## Search over biaxial strain in the (001) plane for a chosen mean nearest-neighbour distance of Zn3HgTe2Se2 (Pmm2)

For Zn3HgTe2Se2 (Pmm2), the biaxial strain in the (001) plane is sought at which the mean nearest-neighbour distance comes to 2.5955 Å (within 0.0008 Å). Calculations with PET-OMat-S in UPET were used for this. Apart from -1, -0.5, 0, +0.5 and +1 %, no settings are accessible to the runs.

The first run, at 0 %, gives 2.5872 Å. The value so far is too low. Since stretching a crystal usually moves its atoms apart, the next run uses +0.5 %, which gives 2.5913 Å. From a straight line through the two most recent results, the target should be met near +1.01 %. The run was made at +1 %, the nearest possible setting, giving 2.5954 Å. That lies within the tolerance, and no further runs were needed.